# How we set the mean nearest-neighbour distance of NiPtIr2Si4 (Pm) by changing the biaxial strain in the (100) plane

We used VASP 6.6.1 with PBE to work out which biaxial strain in the (100) plane gave NiPtIr2Si4 (Pm) a mean nearest-neighbour distance of 2.381 Å, allowing 0.001 Å either way. Only the settings -2.4, -1.6, -0.8 and 0 % are admissible for the calculations.

At -2.4 %, the starting point, the calculation gave 2.374 Å. Since stretching a crystal usually moves its atoms apart, and our value was too low, we went to -0.8 % next. It came out at 2.388 Å. A straight line through the last two runs reached the target at about -1.60 %. The nearest setting available was -1.6 %, and it gave 2.381 Å. So we had hit the target within the tolerance and stopped.